Among 16 sheets that contain oxygen, a crystal with an ionisation energy of 8.44 eV, within 0.20 eV, was sought. Candidates were calculated one after another with HSE06 in VASP. Before these calculations, the structures had been relaxed using PBEsol.

Earlier calculations had provided the band gap for every candidate. These values are given in the following table.

| candidate | band gap (eV) |
|---|---|
| PbTiO3 | 4.107 |
| CrOF | 4.099 |
| SnPbO2 | 3.317 |
| MgH2O2 | 4.666 |
| TiGeO3 | 2.788 |
| MgTiO3 | 5.101 |
| HfO2 | 6.552 |
| CaH2O2 | 5.059 |
| Ge2Sn2Se5O3 | 0.402 |
| InClO | 4.262 |
| Na2O | 1.915 |
| ZrHfO4 | 6.223 |
| CrBrO | 2.989 |
| Cs2O | 1.393 |
| Tl2O | 1.398 |
| CdH2O2 | 3.789 |

Among sheets that contain oxygen, earlier results had shown that a larger band gap was mostly accompanied by a higher ionisation energy. I used this to choose the next candidate.

The search began with Tl2O, which gave 5.21 eV. The result was too low. A candidate with a larger band gap was therefore chosen, InClO at 4.262 eV, and it gave 8.70 eV. Based on a linear estimate from the last two results, the target corresponded to a band gap of about 4.049 eV. Next came CrOF, the nearest remaining candidate (4.099 eV), which gave 8.41 eV. With this result the crystal being looked for had been found, after three runs.